This section describes a search among 13 crystals of three elements for one whose minimum direct gap equals 3.92 eV, within 0.10 eV. Each candidate is calculated individually with G0W0@r2SCAN in VASP. The atomic positions and cell parameters were fixed at the result of a preceding relaxation with r2SCAN+D3(BJ).

The table below gives the known mean atomic mass of every candidate.

| candidate | structure | mean atomic mass (u) |
|---|---|---|
| WMoS4 | Cm | 68.01 |
| H2C7O6 | P-1 | 12.14 |
| Ga2TeSe | P-3m1 | 86.50 |
| AlIn7Se8 | Cm | 91.41 |
| H2C7S6 | P-1 | 18.56 |
| Sn3SeS5 | R3 | 66.16 |
| AlPS4 | I222 | 31.03 |
| Ga2TeSe | R3m | 86.50 |
| InPS4 | I222 | 45.67 |
| H10C15O2 | P-1 | 8.23 |
| Al2TeSe | P-3m1 | 65.13 |
| Zr3SeS5 | R3 | 56.99 |
| BPS4 | I222 | 28.34 |

The selection of candidates is guided by earlier results for crystals of three elements, in which a higher mean atomic mass mostly goes with a smaller minimum direct gap.

The search begins with Ga2TeSe (P-3m1). Its minimum direct gap is calculated to be 1.59 eV. The value lies below the target. The search therefore moves to BPS4, whose mean atomic mass of 28.34 u is lower, and obtains 4.05 eV. The straight line through the two latest results reaches the target at a mean atomic mass near 31.41 u. AlPS4, whose mean atomic mass of 31.03 u is the closest among those left, gives 4.73 eV. The outcome for AlPS4 runs against the rule of thumb, as it moves away from the target. The mean atomic mass is therefore not a complete guide, and further candidates are considered. Being above the target, this result points to a crystal with a higher mean atomic mass. InPS4, whose mean atomic mass is 45.67 u, gives 3.93 eV. The value agrees with the target of 3.92 eV within the tolerance, so this crystal is the one being looked for.